# Search over share of Br replaced by Cl for a set band gap of CrBr3 (single layer)

Question: at which share of Br replaced by Cl does the band gap of CrBr3 (single layer) reach 1.72 eV, within 0.01 eV? Calculations with PBEsol in Quantum ESPRESSO 7.5 are used to find out. The available settings are 0, 33.3, 50, 83.3 and 100 %, and no others can be run.

At 83.3 % the result is 1.63 eV.

Since the value is too low and the trend is unknown, a test run follows at 100 %: 1.72 eV. That is within the tolerance of the target, so the search stops here.